### Crystals of space group I-42m screened for a target longitudinal speed of sound

Which of 10 crystals of space group I-42m has a longitudinal speed of sound of 6.32 km/s, to within 0.10 km/s? Candidates are calculated one after another with r2SCAN in VASP 6.6.1. The following table lists the mean nearest-neighbour distance of the candidates, taken from previous calculations.

| candidate | mean nearest-neighbour distance (Å) |
|---|---|
| In4GeSb2Te | 2.7180 |
| GaInAg2S4 | 2.3826 |
| Mg2AlCuSe4 | 2.4482 |
| In2CdSnAs4 | 2.6338 |
| Mg2AlCuTe4 | 2.6663 |
| Al4CSN2 | 1.9733 |
| AlCd2AgTe4 | 2.7067 |
| Cu2HgSiTe4 | 2.5964 |
| Mg2AlCuS4 | 2.3163 |
| NbCu3Te4 | 2.5878 |

The search is guided by earlier results for crystals of space group I-42m: in these, a larger mean nearest-neighbour distance is mostly accompanied by a lower longitudinal speed of sound. The first candidate is NbCu3Te4, whose longitudinal speed of sound comes out as 3.50 km/s. With the value too low, Mg2AlCuS4 is chosen next for its smaller mean nearest-neighbour distance of 2.3163 Å. The calculation returns 6.27 km/s. With this result inside the tolerance, the crystal sought has been found after two runs.